### Setting the uniaxial stress of SiO2 (P3_121) by strain along [0001] under uniaxial stress

The goal is the strain along [0001] under uniaxial stress at which SiO2 (P3_121) has a uniaxial stress of 1.676 GPa, to within 0.200 GPa. Each run uses PBEsol in ABINIT. Runs are possible only at -2, -1, +1 and +2 %.

The first setting tried is -1 %. It yields -0.932 GPa. The result is too low, and more stretching needs more tensile stress. So +2 % is the next setting. It yields 1.689 GPa. The target is 1.676 GPa, and this result lies within the tolerance. We stop here. Between the runs, interpolation gives about +1.99 % for exactly 1.676 GPa.